### A target volume per atom and where to find it among crystals of space group R-3m

Among 11 crystals of space group R-3m, one is sought whose volume per atom is 12.35 Å³ within 0.50 Å³. Calculations with optB88-vdW in CP2K are run on one candidate after another. The table below gives the mean atomic mass of each candidate, which is known beforehand.

| candidate | mean atomic mass (u) |
|---|---|
| ZnAl | 46.18 |
| GeSnN2 | 54.84 |
| La2CF | 77.21 |
| ZrCl | 63.34 |
| B6Bi | 39.12 |
| Li4NCl | 12.87 |
| YGaN2 | 46.66 |
| ZrF | 55.11 |
| Ag | 107.87 |
| Pb2SeS | 131.36 |
| ZrBr | 85.56 |

We can use a trend seen before in crystals of space group R-3m: a higher mean atomic mass mostly comes with a larger volume per atom. It points to the next candidate.

1. The search opens with ZnAl, whose volume per atom is 16.23 Å³.
2. Since the result is too high, we turn to Li4NCl, which has a lower mean atomic mass (12.87 u). It gives 12.53 Å³.

That matches 12.35 Å³ within the tolerance, so this is our crystal.